We ask at which pressure the mean nearest-neighbour distance of Sr2TiSnO6 (Fm-3m) reaches 2.11 Å, within 0.01 Å, and answer this with PBE calculations in GPAW 26.7.0. Runs are available at 0, 5, 10 and 15 GPa and at no other settings.

Beginning at 0 GPa, we find 2.15 Å. The value so far is too high. Since pressure usually brings the atoms closer together, the next run moved to 10 GPa, which gave 2.11 Å. That result lies within the tolerance, and no further runs were needed. The search took two runs in total.